A search over share of Te replaced by Se for a chosen static permittivity of BeTe (zinc blende)

The aim was to find the share of Te replaced by Se at which the static permittivity of BeTe (zinc blende) reached 8.64, within 0.03. This was done with PBEsol calculations in Quantum ESPRESSO. The calculations were restricted to the settings 0, 25, 50, 75 and 100 %, and no other values were accessible.

The first run, at 100 %, gave 7.77. At the outermost setting the value was too low. This left the settings on one side only, and of these 75 % was taken next. It gave 8.14. Drawing a straight line through the last two results placed the target near 41 %. The closest setting available was 50 %, and it gave 8.41. A linear estimate from the last two runs put the target at about 29 %, so the next run was made at the nearest available setting, 25 %. It gave 8.56. A straight line through the last two runs reached the target at about 12 %. The nearest available setting was 0 %, which gave 8.63. Since this fell within the tolerance, the search stopped after five runs.